This section determines the biaxial strain in the (001) plane that brings the volume per atom of Cs2AgBiCl6 (Fm-3m) to 32.08 Å³ within 0.03 Å³. The calculations use HSE06 in VASP. The setting must come from the list -2.25, -1.5, -0.75 and 0 %, as these are the only values at which a run is possible.

We begin at -1.5 % and obtain 31.83 Å³. So far the value is too low. Given that stretching a crystal usually gives it more volume, the search turns to -0.75 %, where the calculation yields 32.07 Å³. Here the result reaches the target of 32.08 Å³ within the tolerance, and the search ends.